Biaxial strain in the (0001) plane as a control on the volume per atom of GeSeS (P-3m1)

At which biaxial strain in the (0001) plane would the volume per atom of GeSeS (P-3m1) come to 20.88 Å³, within 0.02 Å³? We answered this with PBE+D3(BJ) runs in GPAW. The available runs covered -0.75, 0, +0.75 and +1.5 % and no other settings.

We started at 0 %, which gave 20.70 Å³. Because stretching a crystal usually gives it more volume, and the value so far was too low, we moved to +1.5 %. It gave 20.99 Å³. A linear estimate from the last two runs put the target near +0.93 %, so we ran at +0.75 %, the closest setting available. It gave 20.87 Å³. It was within the tolerance, so the search stopped there.